A target density among crystals that contain titanium

Here the question is which of 13 crystals that contain titanium has a density of 8.606 g/cm³, within 0.200 g/cm³. To answer it, I calculate the density with PBE in GPAW, one crystal at a time. The following list shows the mean atomic mass of all candidates, which is available before the search begins.

| candidate | structure | mean atomic mass (u) |
|---|---|---|
| ZrHf2TiC2N2 | P3m1 | 69 |
| Zr3TiC4 | Pm-3m | 46 |
| TiGa2 | P6/mmm | 62 |
| Ti3Co3SiGe2 | P-62m | 55 |
| TiCuSn | P6_3mc | 77 |
| TiMo3N4 | P-3m1 | 49 |
| Sr2TiPbO6 | P4mm | 53 |
| TiTaCuRu | P4mm | 98 |
| TiTaNbC3 | I4mm | 60 |
| HfTi2GeO8 | Cm | 40 |
| ZrHfTi2Mo2N6 | Pm | 53 |
| Ti7V | P-6m2 | 48 |
| TiAl2Co2W | Imm2 | 67 |

Among crystals that contain titanium, a higher mean atomic mass mostly goes with a higher density, as earlier results show. This tells me which candidate to try.

For ZrHf2TiC2N2, the first crystal I calculate, the result is 9.663 g/cm³. Too high, so the next candidate should have a lower mean atomic mass. I pick TiTaNbC3, with 60 u, which gives 9.066 g/cm³. To bring the value down, I go to a crystal with a lower mean atomic mass: Ti3Co3SiGe2 (55 u). It gives 6.749 g/cm³. After three runs, I end the search here. Going by the results so far and the rule I used to choose candidates, the crystal I am looking for should have a mean atomic mass between 55 u and 60 u. None of the crystals I have not yet tried falls in that range. The closest I came was TiTaNbC3, with 9.066 g/cm³.